We are looking among 8 lead-doped crystals for one with a substitution energy of 6.6 eV, give or take 0.3 eV. Each candidate is calculated separately with PET-MAD-S 1.6 in UPET. We already have the distance to the site's neighbours for all candidates from earlier calculations. Here they are.

```
candidate,crystal structure,defect,mean distance to neighbours (Å)
ZrHfTi2N4,I4/mmm,"Pb-doped, cell of 32 atoms",2.3499
Li5Al4,C2/m,"Pb-doped, cell of 72 atoms",3.0205
Zr3TiN4,P4/mmm,"Pb-doped, +0.75% biaxial strain in the (001) plane, cell of 32 atoms",2.4444
AlIn2SbAs2,Imm2,"Pb-doped, cell of 30 atoms",2.7327
ZrHf3Mo2N6,R3,"Pb-doped, cell of 48 atoms",2.5144
La4Sb3,I-43d,"Pb-doped, cell of 28 atoms",3.3626
La4InTe3,I4/mmm,"Pb-doped, cell of 32 atoms",3.2388
In2Pt8As,P4/mmm,"Pb-doped, cell of 44 atoms",2.8888
```

Among lead-doped crystals, a larger distance to the site's neighbours has mostly gone with a lower substitution energy in earlier results. That guides which candidate we try. We start with Pb-doped AlIn2SbAs2: 1.2 eV. Too low, which points to a smaller distance to the site's neighbours. Pb-doped Zr3TiN4, at 2.4444 Å, gives 6.5 eV. So this crystal is the one we were looking for.